## Finding a crystal with a set elastic constant C44 among crystals of space group P3m1

There are 10 candidates, all crystals of space group P3m1. The goal is an elastic constant C44 of 84.4 GPa, with a tolerance of 1.0 GPa. Calculations use PBEsol in GPAW 26.7.0, one crystal at a time.

Each candidate has a formation energy from earlier calculations. These are listed below.

```json
[
  {"candidate": "Cd2HgSeS2", "formation energy (eV/atom)": -0.47},
  {"candidate": "CaMgTe2", "formation energy (eV/atom)": -1.05},
  {"candidate": "Al3Sb2As", "formation energy (eV/atom)": -0.20},
  {"candidate": "MgCd2SeS2", "formation energy (eV/atom)": -0.85},
  {"candidate": "Zn2TeS", "formation energy (eV/atom)": -0.54},
  {"candidate": "Al3Ga3SbAs5", "formation energy (eV/atom)": -0.32},
  {"candidate": "CsTiTlCl6", "formation energy (eV/atom)": -1.65},
  {"candidate": "Sc2CS", "formation energy (eV/atom)": -0.89},
  {"candidate": "TiTaMo", "formation energy (eV/atom)": -0.09},
  {"candidate": "CuAgI2", "formation energy (eV/atom)": -0.30}
]
```

Earlier results for crystals of space group P3m1 show a trend. Those with a higher formation energy mostly have a higher elastic constant C44. This guides the choice. Candidate one is Cd2HgSeS2. Result: 13.8 GPa. The result falls short of the target. So the search moves to a higher formation energy, picking TiTaMo (−0.09 eV/atom). The result is 84.7 GPa. The result matches 84.4 GPa. This crystal is the answer.